Matching a wanted elastic constant C33 within a set of crystals of space group P3m1

The question is which of 11 crystals of space group P3m1 has an elastic constant C33 of 199.64 GPa, within 7.00 GPa. We calculate the elastic constant C33 one candidate at a time, with SevenNet-l3i5 in SevenNet. The following table lists the mean nearest-neighbour distance for each candidate, taken from earlier calculations.

| candidate | mean nearest-neighbour distance (Å) |
|---|---|
| CdGeN2 | 1.947 |
| ZnCuS2 | 2.297 |
| LiBSe2 | 2.151 |
| MgSnN2 | 2.072 |
| ScGaN2 | 1.999 |
| Zn4TeSe3 | 2.510 |
| Al2PN | 2.010 |
| Si11Sn | 2.393 |
| YAgSe2 | 2.740 |
| MgGeN2 | 1.891 |
| MgSiN2 | 1.794 |

In earlier results for crystals of space group P3m1, the mean nearest-neighbour distance and the elastic constant C33 mostly move in opposite directions: a larger mean nearest-neighbour distance tends to come with a lower elastic constant C33. This informs which candidate we take.

We start with LiBSe2, which gives 102.30 GPa.

We are below the target, so we move to a smaller mean nearest-neighbour distance and take MgSiN2 (1.794 Å). The result is 271.23 GPa.

The straight line through the two most recent results meets the target at a mean nearest-neighbour distance near 1.945 Å. So CdGeN2 is next, at 1.947 Å, and it gives 287.15 GPa.

The result for CdGeN2 went against the rule of thumb, away from the target. This shows the mean nearest-neighbour distance is not the whole story, and the search continues. Since the value is too high, we pick a candidate with a larger mean nearest-neighbour distance. That is MgSnN2, at 2.072 Å, which yields 174.79 GPa.

If we draw a straight line through the last two results, the target falls at a mean nearest-neighbour distance of roughly 2.044 Å. The closest candidate left is Al2PN, at 2.010 Å, which yields 201.34 GPa.

This is the crystal we were looking for, and the search ends here.